For LaB6 (Pm-3m), the strain along [001] under uniaxial stress is to be found at which the mean nearest-neighbour distance equals 1.8622 Å to within 0.0008 Å. The question is answered by calculations with PBEsol, using GPAW. No settings other than 0, +1, +2 and +3 % were considered in the calculations.

A first run is made at 0 %. It gives 1.8461 Å. The next run used +2 %, which gave 1.8569 Å. This setting was chosen on the side indicated by physics, since stretching a crystal usually moves its atoms apart and the preceding value was too low.

A linear estimate through the last two results gives about +3.0 %. The closest available setting, +3 %, is used next and yields 1.8627 Å. This value lies within the tolerance, so the search was concluded after three runs.